Which of 12 crystals of space group P1 had a band gap of 3.054 eV, within 0.100 eV? We calculated one candidate after another with r2SCAN in VASP. The structures had been relaxed beforehand with PBEsol. The mean atomic mass was already known for each candidate and is listed below.

```
candidate       mean atomic mass (u)
HfSiGeO6                       41.69
GeSnSb2Te5                    119.21
Al5SbAs2P2                     46.85
Al3PdPt3Ge                    105.65
Al12BiSb2As3P6                 49.45
ZnGa2S4                        47.58
ScAlGa4In2O12                  38.62
Si4SnC                         40.51
Ag2Au3Pt5                     178.21
Al3Ga4InSb8                    90.55
GaIn3Te3Se                    109.49
Pt2Te3Se                      141.99
```

We relied on a trend seen earlier for crystals of space group P1, where those with a higher mean atomic mass mostly had a smaller band gap.

The first candidate was Al12BiSb2As3P6, with a band gap of 0.870 eV.

The result was below the target, so ScAlGa4In2O12 came next, at a lower mean atomic mass of 38.62 u. It gave 3.052 eV.

This crystal was the one sought, which ended the search.